The aim is to identify, among 16 crystals that contain magnesium, one with an effective hole mass of 0.613 mₑ (within 0.070 mₑ), calculating candidates one after another with PBEsol in VASP 6.6.1. For reference, the table below lists the minimum direct gap of all candidates, taken from earlier calculations.

| candidate | structure | minimum direct gap (eV) |
|---|---|---|
| MgCd2HgTe4 | Cm | 0.644 |
| Mg3Zn2Se5 | C2/m | 0.531 |
| Mg3Hg2Te5 | I-4m2 | 0.674 |
| Mg7SeS6 | Imm2 | 2.812 |
| Mg5Se4S | R3m | 2.529 |
| MgSiO3 | Pnma | 5.887 |
| MgPbTeSe | R3m | 0.890 |
| Mg3ZnCd4Te8 | I-4m2 | 1.184 |
| MgZn4CdTe6 | C2 | 1.225 |
| Mg5Hg3SeS7 | P3m1 | 0.612 |
| Mg6TeSeS4 | P3m1 | 1.108 |
| MgO | P4_2/mnm | 3.381 |
| Cs4MgAs2Cl12 | R-3m | 3.124 |
| MgTe | NiAs type | 1.950 |
| MgAl3GaCdO8 | R3m | 3.115 |
| MgPbTeSe | P3m1 | 1.360 |

For crystals that contain magnesium, earlier results indicate that the effective hole mass is mostly larger where the minimum direct gap is larger. This relation was used to choose candidates.

First in line is Mg3Zn2Se5, yielding 0.397 mₑ. Below target. Next is Mg6TeSeS4, chosen for its larger minimum direct gap (1.108 eV), with the result 0.449 mₑ. Next, Mg7SeS6 is chosen, since its minimum direct gap of 2.812 eV lies nearest to 2.928 eV, where a straight line through the last two results meets the target. It gives 0.799 mₑ. Joining the last two results by a straight line gives an estimated minimum direct gap of about 1.906 eV, and MgTe, with 1.950 eV, is the closest candidate left. Its result is 0.282 mₑ. A linear estimate from the last two results places the target near a minimum direct gap of 2.502 eV, so Mg5Se4S, at 2.529 eV the closest among those left, is calculated next. It yields 0.599 mₑ. Hence this crystal is the one being looked for, and no further candidates need to be examined.